To establish the biaxial strain in the (100) plane at which the band gap of CdPb3Te4 (Imma) equaled 0.863 eV to within 0.004 eV, a series of B3LYP calculations was run in VASP. Prior to these calculations, the structures were relaxed with r2SCAN. Only the settings -2.4, -1.6, -0.8 and 0 % were available for the calculations.

We started at 0 % and obtained 0.892 eV. An extreme setting was used first, and its result was too high. This left settings on one side only. Of these, −1.6 % was calculated next, with a result of 0.838 eV. A linear estimate from the last two runs placed the target near −0.86 %. The run at −0.8 %, the closest available setting, yielded 0.866 eV. This value fell within the tolerance, so the search was concluded after three runs.

For reference, the complete set of runs is tabulated below in the order of execution.

```
strain (%)  band gap (eV)
0                   0.892
−1.6                0.838
−0.8                0.866
```